## Screening crystals of three elements for a target band gap

Among 13 crystals of three elements, a crystal with a band gap of 1.54 eV, within 0.20 eV, was sought. Candidates were calculated one after another using TASK in VASP 6.6.1. These calculations started from structures that had already been relaxed with r2SCAN.

For each candidate, the mean atomic mass was known beforehand:

| candidate | mean atomic mass (u) |
|---|---|
| CdWN2 (P6_3/mmc) | 81 |
| SrNiO3 (P6_3/mmc) | 39 |
| AlGa4Sb5 (I-4m2) | 91 |
| CuBSe2 (I-42d) | 58 |
| MnCrGa (I4mm) | 59 |
| BaSrSn (half-Heusler) | 115 |
| Cd4Bi2O (I4/mmm) | 126 |
| CaCdF4 (P4/mmm) | 38 |
| Ta2ZnO6 (P4_2/mnm) | 58 |
| Cd3HgO4 (Pm-3m) | 75 |
| Ga3InS6 (P1) | 52 |
| SrTiO3 (R-3) | 37 |
| YWO4 (Cmmm) | 56 |

For crystals of three elements, earlier results indicated that band gap mostly fell as mean atomic mass rose, with a higher mean atomic mass giving a smaller band gap. Candidates were chosen accordingly.

SrTiO3 was calculated first and gave 4.58 eV.

The result was above the target, so the next candidate had a higher mean atomic mass. This was Cd3HgO4 (75 u), which gave 0.00 eV.

A straight line through the last two results put the target at a mean atomic mass of about 62 u. Of the remaining candidates, MnCrGa came nearest, with 59 u, and it gave 0.00 eV.

Being too low, the value called for a crystal with a lower mean atomic mass. SrNiO3, at 39 u, was chosen and gave 1.58 eV.

This crystal met the tolerance, and the search ended with it. In total, four runs were made.